**Search for the pressure that yields a specified minimum direct gap in Li2La2Ti3O10 (I4/mmm)**

The pressure at which the minimum direct gap of Li2La2Ti3O10 (I4/mmm) reaches 1.995 eV, within 0.010 eV, is determined from calculations with PBEsol in VASP 6.6.1. Runs are possible at 0, 4, 8, 12 and 16 GPa only, and no other settings were considered.

The first calculation, at 0 GPa, gives 2.202 eV. A value that was too high was obtained at the extreme setting used first, so that only one side of the range was left to be searched. The calculation with 4 GPa gave 2.154 eV. A straight line through the last two results reaches the target at about 17.2 GPa. The nearest available setting, 16 GPa, gives 1.917 eV. The last two runs define a straight line that meets the target near 12.1 GPa. The closest setting that can be used is 12 GPa, which gives 1.993 eV. This is within the tolerance of the target, 1.995 eV, and the search was ended after four runs.

The runs are summarized below in chronological order.

| pressure (GPa) | minimum direct gap (eV) |
|---|---|
| 0 | 2.202 |
| 4 | 2.154 |
| 16 | 1.917 |
| 12 | 1.993 |